Which of 14 crystals of space group R-3m has a longitudinal speed of sound of 1.573 km/s, within 0.200 km/s? The longitudinal speed of sound is calculated with SevenNet-l3i5 in SevenNet, one candidate at a time. The table lists the mean nearest-neighbour distance of every candidate, taken from earlier calculations.

| candidate | mean nearest-neighbour distance (Å) |
|---|---|
| CaLi2Mn3O8 | 1.931 |
| Zr2V2C3N | 2.197 |
| Y4AlN5 | 2.369 |
| CrMoC2 | 2.097 |
| Zr3Hf2O10 | 2.205 |
| Hf2CO | 2.288 |
| Cs4NbTlBr12 | 2.907 |
| Pd3Bi2Te2 | 2.788 |
| InCd2N | 2.576 |
| MnNiTe2 | 2.673 |
| TiNbAl2Ru4 | 2.633 |
| Y2ScInN4 | 2.366 |
| FeCoSi4 | 2.315 |
| TiSnC2 | 2.259 |

Previous results on crystals of space group R-3m indicate that the longitudinal speed of sound is mostly lower when the mean nearest-neighbour distance is larger. This trend directs the search.

The search starts with CaLi2Mn3O8, which gives 6.287 km/s. The result exceeds the target. Next comes InCd2N, whose mean nearest-neighbour distance is larger at 2.576 Å. Result: 3.184 km/s. Too high. A crystal with a larger mean nearest-neighbour distance is chosen, Pd3Bi2Te2 (2.788 Å), and gives 3.202 km/s. Pd3Bi2Te2 moved the value away from the target. The mean nearest-neighbour distance is therefore not the only factor, and the search continues. Since the value is above the target, the search moves to a larger mean nearest-neighbour distance. Cs4NbTlBr12, at 2.907 Å, yields 1.692 km/s. The search ends with this crystal.